We want the share of Al replaced by Li at which the lattice parameter c of CaAl2 (cubic Laves) comes to 8.326 Å, give or take 0.040 Å, and we are finding it with PBEsol in VASP. The available settings are 0, 25, 62.5, 87.5 and 100 %, and nothing in between can be run.

Starting from 87.5 %, we get 8.618 Å.
Since the value is too high and one run can't show the direction, we checked 25 % as well, which gives 8.033 Å.
Drawing a straight line through the last two results puts the target near 56 %. We ran the closest available setting, 62.5 %, and got 8.311 Å.
This meets the target of 8.326 Å within the tolerance, and the search is finished.